At which biaxial strain in the (001) plane does the band gap of ScSbTe2Se (P2_1/m) reach 0.699 eV, within 0.010 eV? Calculations with PBEsol in GPAW 26.7.0 answer this. The crystal structures used here were relaxed beforehand with r2SCAN+D3(BJ). Results can be obtained at -4.5, -3, -1.5 and 0 % only.

A first calculation at -1.5 % yields 0.786 eV.

The result lies above the target. The direction is not yet known from a single run. A second run at -4.5 % gives 0.586 eV.

A linear estimate from the last two runs puts the target at about -2.8 %. The closest setting on offer is -3 %. It gives 0.704 eV.

The result is close enough to the target. No further runs are needed.